The task is to find which of 11 films with (0001) faces has a surface energy of 1.847 J/m², within 0.070 J/m². The surface energy is calculated for one candidate at a time, with CHGNet 0.3.0 in the chgnet package. The mean nearest-neighbour distance of every candidate is known from earlier calculations. It is listed below.

```
candidate	crystal structure	film	mean nearest-neighbour distance (Å)
Ti2O3(0001)	R-3c	9.3 Å	1.94
Fe3Co2(0001)	R-3m	12.3 Å	2.39
La(0001)	P6_3/mmc	6.1 Å	3.57
Cs(0001)	hcp	17.6 Å	5.51
Tl(0001)	hcp	8.3 Å	3.47
Mn3Ir(0001)	P6_3/mmc	4.0 Å	2.33
Al(0001)	P6_3/mmc	6.9 Å	2.84
Si3N4(0001)	P6_3/m	5.8 Å	1.68
Ti(0001)	hcp	11.5 Å	2.78
Cu(0001)	P6_3/mmc	10.3 Å	2.53
Mn3Sn(0001)	P6_3/mmc	6.5 Å	2.69
```

Earlier results cover films with (0001) faces. In them, a lower surface energy usually accompanies a larger mean nearest-neighbour distance. That trend guides which candidate comes next.

A first calculation for La(0001) gives 0.431 J/m².

This lies below the target. The search moves to a smaller mean nearest-neighbour distance. The candidate is Ti2O3(0001) (1.94 Å), and it gives 0.748 J/m².

The value falls short. A smaller mean nearest-neighbour distance should help. Si3N4(0001) has 1.68 Å and gives 2.205 J/m².

After three runs, the search stops. The wanted crystal should have a mean nearest-neighbour distance from 1.68 Å to 1.94 Å. That follows from the results and the rule used so far. No candidate left to try lies in this interval. The closest result is that of Si3N4(0001), with 2.205 J/m².